## Which of the crystals of space group Cm has the Debye temperature we are after

Among 12 crystals of space group Cm, I looked for one with a Debye temperature of 263 K, within 9 K, calculating one at a time with MACE-MPA-0 in MACE 0.3.16.

Here is the volume per atom for each candidate, taken from earlier calculations:

| candidate | volume per atom (Å³) |
|---|---|
| GeSn7 | 33.94 |
| WMoSbAsP2 | 17.05 |
| Ge4SN4O | 14.82 |
| Sn4Te2SeS5 | 27.11 |
| In3AsP2 | 27.60 |
| AlGaIn4N6 | 14.25 |
| VSb3N5 | 16.18 |
| MgZnCdO3 | 13.76 |
| Sc2HfGeO7 | 13.90 |
| VMoGe3As | 15.31 |
| Mg6Al3GaO12 | 11.10 |
| Al3In2SbAs4 | 26.62 |

Earlier results for crystals of space group Cm show that those with a larger volume per atom mostly have a lower Debye temperature, so I used that to guide the choice.

1. The first candidate was GeSn7, and its Debye temperature came out as 174 K.
2. That is too low, so the next candidate needed a smaller volume per atom: In3AsP2, with 27.60 Å³. It gave 257 K.

That puts it within the tolerance, so I stopped the search with this crystal.